The aim was to find the share of Te replaced by S for which the mean nearest-neighbour distance of WTe2 (single layer) equals 2.5007 Å within 0.0200 Å. All runs used PET-OMAD-S in UPET. Calculations are available only at the following settings: 0, 25, 62.5, 87.5 and 100 %.

An initial calculation at 100 % yields 2.4100 Å. The first run used the extreme setting and returned a value that was too low. This left settings on a single side of it, of which 87.5 % was tried next. The result was 2.4363 Å.

The straight line through the last two points meets the target at roughly 57 %. We therefore ran 62.5 %, the nearest available setting, and obtained 2.4935 Å. This lies within the tolerance of the target value, and the search therefore stops here.